Which of these 8 crystals that contain chromium has a Young's modulus of 201.67 GPa, within 6.00 GPa? We'll check them one by one, using PBE in GPAW. Here is what earlier calculations give for the formation energy of each candidate.

```
candidate	formation energy (eV/atom)
CrW3 (Fm-3m)	0.060
CrSi2 (P6_422)	-0.344
CrN (rock salt)	-0.330
ZrCrN2 (P4/mmm)	-1.033
TaCrC2 (P4/mmm)	-0.218
CrH2 (fluorite)	0.066
LiCrRu2 (Heusler)	0.109
CrSi2 (I4/mmm)	-0.357
```

Earlier results on crystals that contain chromium tell us something. Formation energies and Young's moduli mostly move in opposite directions there. A higher formation energy points to a lower Young's modulus. That guides the search.

For CrW3, the Young's modulus is 353.26 GPa. That's our starting point. Above target. Next is LiCrRu2, whose formation energy is higher, at 0.109 eV/atom. We get 199.68 GPa. So this is the crystal we were looking for.